### Finding the pressure that gives Ba2Na2H3F3 (P-4m2) a chosen lattice parameter c

Calculations with PBEsol in GPAW 26.7.0 are used to find the pressure at which the lattice parameter c of Ba2Na2H3F3 (P-4m2) comes to 8.26 Å, within 0.03 Å. Runs are possible at 0, 3, 6 and 12 GPa, and not at any setting in between.

At 0 GPa, the first run yields 8.47 Å. It is known that pressure usually shortens the lattice parameters. As the value obtained so far is too high, the search moves to 6 GPa, and the result there is 8.11 Å.

A straight line through the last two runs reaches the target at about 3.5 GPa. The nearest available setting is 3 GPa, which gives 8.25 Å. The target, 8.26 Å, is reached within the tolerance, so the search ends.